For BeS (zinc blende), the lattice parameter a depends on the share of S replaced by Br. Runs with SOGGA in VASP 6.6.1 are used to find where it equals 4.879 Å, within 0.003 Å. The available runs are limited to 0, 3.7, 6.25 and 12.5 %.

At 0 %, the calculation yields 4.829 Å.

The opening run sat at one end of the range of settings. Its value is too low. This leaves only the settings on one side. The search continues with 6.25 %, which yields 4.851 Å.

A linear estimate from the last two runs puts the target near 14.2 %. We run at 12.5 %, the closest available setting, and obtain 4.880 Å.

This value is close enough to the target of 4.879 Å. No further run is needed.